### Screening crystals that contain silicon for a target maximum atomic spin moment

Among 9 crystals that contain silicon, a crystal with a maximum atomic spin moment of 1.58 μB, within 0.06 μB, is sought. The candidates are calculated individually with PBEsol in GPAW 26.7.0. The volume per atom of each candidate is known from earlier calculations and is listed below.

| candidate | volume per atom (Å³) |
|---|---|
| NiSiBi2O6 (R3) | 11.13 |
| Mn2NiSi (F-43m) | 10.99 |
| LiFe6Si2Ge2 (R3m) | 11.95 |
| Na4VSiF12 (R-3m) | 12.37 |
| V2CoNiSi2 (P-4m2) | 13.11 |
| Fe4Co2SiGe (P-4m2) | 10.99 |
| Fe2SiGe (Pmn2_1) | 12.43 |
| HfMnSi2 (Pmn2_1) | 14.06 |
| MnCrSi2 (Pmn2_1) | 11.56 |

The selection is guided by a trend seen in earlier results for crystals that contain silicon: those with a larger volume per atom tend to have a smaller maximum atomic spin moment.

The first result, for V2CoNiSi2, is 0.15 μB.

The value lies below the target. Moving to a smaller volume per atom, the next choice is NiSiBi2O6 (volume per atom: 11.13 Å³), with the result 1.59 μB.

This is the crystal that was sought, and the search ends here.